This part looks for a crystal among 15 films with (11-20) faces whose surface energy is 1.53 J/m², with a tolerance of 0.05 J/m². Candidates are calculated one after the other with SevenNet-l3i5+D3(BJ), using SevenNet 0.13.0. From previous calculations, the mean nearest-neighbour distance is known for all of the candidates. These values are collected in the table.

```
candidate,crystal structure,film,mean nearest-neighbour distance (Å)
ScAlO3(11-20),R3m,6.4 Å,1.876
MgZnO2(11-20),P3m1,4.9 Å,1.926
ScGaIn2N4(11-20),R-3m,4.8 Å,2.108
MgZnSe2(11-20),R3m,6.1 Å,2.442
MgGeN2(11-20),P3m1,8.0 Å,1.871
GaAlP2(11-20),R3m,7.8 Å,2.330
ZnSiN2(11-20),R3m,9.1 Å,1.768
AlCuNCl(11-20),P3m1,8.1 Å,1.971
InN(11-20),wurtzite,9.0 Å,2.130
Al2O3(11-20),R-3,4.8 Å,1.753
Sc2O3(11-20),R3m,8.5 Å,2.003
In2AsP(11-20),R3m,4.3 Å,2.552
MgSiO3(11-20),R3c,9.7 Å,1.741
InGaZnO4(11-20),R3m,5.0 Å,1.953
KBiS2(11-20),R-3m,12.3 Å,2.756
```

Earlier results for films with (11-20) faces show that those with a larger mean nearest-neighbour distance mostly have a lower value of the surface energy. This was used to guide the choice of candidates. The first candidate is KBiS2(11-20), and its surface energy comes out as 0.50 J/m². Since the result is below the target, a crystal with a smaller mean nearest-neighbour distance is chosen next. This is Sc2O3(11-20), whose mean nearest-neighbour distance is 2.003 Å, and it gives 1.04 J/m². The value is too low. The next choice is therefore Al2O3(11-20), which has a smaller mean nearest-neighbour distance of 1.753 Å, and its result is 1.76 J/m². A linear estimate points to a mean nearest-neighbour distance of about 1.833 Å. Among the remaining crystals, MgGeN2(11-20) is closest (1.871 Å). For it, 1.46 J/m² is found. This is too low, so the next candidate has a smaller mean nearest-neighbour distance: ZnSiN2(11-20), with 1.768 Å. It gives 1.49 J/m². Since this lies within the tolerance, this crystal is the one being searched for.